Calculations with PBE in GPAW 26.7.0 are used to find the pressure at which the density of states near the Fermi level of YVSe2O2 (P-4m2) comes to 0.679 states/eV per atom, within 0.020 states/eV per atom. The available runs cover 0, 1.5, 3 and 6 GPa and nothing in between.

Starting from 0 GPa, the calculation gives 0.975 states/eV per atom. The search began at one boundary of the settings, where the value proved too high. Moving to the only side left, it tries 1.5 GPa and finds 0.792 states/eV per atom. Drawing a straight line through the last two points puts the target near 2.4 GPa. The closest setting we can use is 3 GPa, and it yields 0.683 states/eV per atom. The value meets the target of 0.679 states/eV per atom within the tolerance. The search is complete after three runs.